The question addressed here was at which strain along [100] under uniaxial stress the mean nearest-neighbour distance of Al3In3Ni4 (P2/m) would equal 2.467 Å to within 0.001 Å. It was answered with MACE-MPA-0 calculations in MACE. The grid of settings comprised -2.4, -1.2, 0, +1.2 and +2.4 % only.

The search began at 0 %, where the value was 2.471 Å. Because stretching a crystal usually moves its atoms apart, and the result up to that point was too high, −1.2 % was chosen next. It gave 2.467 Å. The result met the target of 2.467 Å within the tolerance, so no further runs were made.